## Identifying a candidate with the required volume per atom among crystals that contain niobium

Using VASP with PBE, the volume per atom is calculated for candidates from 11 crystals that contain niobium, one at a time, until one reaches 23.311 Å³ within 0.200 Å³.

The mean atomic mass is already known for every candidate and is listed below.

```
candidate,structure,mean atomic mass (u)
Hf2NbPb3O9,P4/mmm,81.0
NbW3Si8,C2/m,72.4
Nb6V3Ni3C2,Imm2,65.0
Nb3WSi2,C2,86.5
LiNbS2,P6_3/mmc,41.0
HfTaNbN3,Cm,82.4
TiNbAl2Ni4,P4/mmm,53.7
Ti3Nb2C2N3,R3m,39.5
NbMo3N4,P-3m1,54.6
NbBi,I4_1md,150.9
NbNiAsP,Pnma,64.4
```

Previous results show a tendency, within crystals that contain niobium, for a higher mean atomic mass to go with a larger volume per atom. This informs the order in which candidates are examined.

The first candidate is NbW3Si8, whose volume per atom comes out at 13.934 Å³. This is too low, so a crystal with a higher mean atomic mass comes next: Nb3WSi2, whose mean atomic mass is 86.5 u. It gives 15.932 Å³. Linear estimate from the last two results: mean atomic mass about 138.6 u. Closest remaining candidate: NbBi, at 150.9 u. Result: 23.273 Å³. This crystal is therefore the one being looked for.